This search goes through 11 crystals of four elements until one reaches a mean nearest-neighbour distance of 2.349 Å within 0.030 Å. Calculations use PBE in VASP, one candidate at a time.

The candidates and their known mean atomic masses are listed here.

\begin{tabular}{lr}
\hline
candidate & mean atomic mass (u) \\
\hline
AlGaSbP3 (Imm2) & 51.9 \\
AlSbPN (R3m) & 48.4 \\
FeAgSeO (R3m) & 64.7 \\
Hf2SiGeO8 (Cmmm) & 48.8 \\
Mn2ZnCdTe4 (Pm) & 99.8 \\
NbAlWN3 (P-6) & 57.6 \\
ScAl2GaN4 (P3m1) & 28.1 \\
SrAgOF (P4/nmm) & 57.6 \\
Sr2Zr2Sb3Cl3 (Amm2) & 82.9 \\
Y2TiAlO6 (P4/mmm) & 34.9 \\
Mn2CuAgAs2 (P2\_1/m) & 71.9 \\
\hline
\end{tabular}

The choice of candidate follows a trend seen in earlier results for crystals of four elements: a higher mean atomic mass mostly comes with a larger mean nearest-neighbour distance.

First, Mn2CuAgAs2 is calculated, giving a mean nearest-neighbour distance of 2.497 Å. Since the value is too high, we choose FeAgSeO, whose mean atomic mass is lower at 64.7 u. The result is 2.338 Å. This crystal matches the target of 2.349 Å, and the search ends after two runs.